Which of these 12 crystals of space group Cm has a Young's modulus of 57.78 GPa, within 5.00 GPa? We calculate the Young's modulus one candidate at a time, using SevenNet-0+D3(BJ) in SevenNet. Earlier runs already give the formation energy for all candidates. See the table.

| candidate | formation energy (eV/atom) |
|---|---|
| Al2GaTl3TeSe5 | -0.42 |
| MgZnGeO4 | -1.86 |
| BiSb3Te5Se | -0.19 |
| Bi3SbTe4S2 | -0.29 |
| La2SiGeO7 | -2.98 |
| Bi2Sb4Te7Se2 | -0.22 |
| Zn5HgSe2S4 | -0.68 |
| Y2SiGeO7 | -3.01 |
| Lu2AlGaO6 | -3.02 |
| Ti2Si2SN4O | -1.50 |
| TaNbAl2O8 | -2.90 |
| Sc2SiGeO7 | -2.95 |

For crystals of space group Cm, earlier results show a trend: those with a higher formation energy mostly have a lower Young's modulus. The search uses this. Al2GaTl3TeSe5 is calculated first and gives 26.14 GPa. Too low, so we look for a lower formation energy. Ti2Si2SN4O has -1.50 eV/atom. It gives 143.24 GPa. A straight line through the last two results puts the target at a formation energy of about -0.71 eV/atom. Of those left, Zn5HgSe2S4 comes nearest (-0.68 eV/atom). It gives 60.52 GPa. The target was 57.78 GPa. This crystal meets it, so the search stops.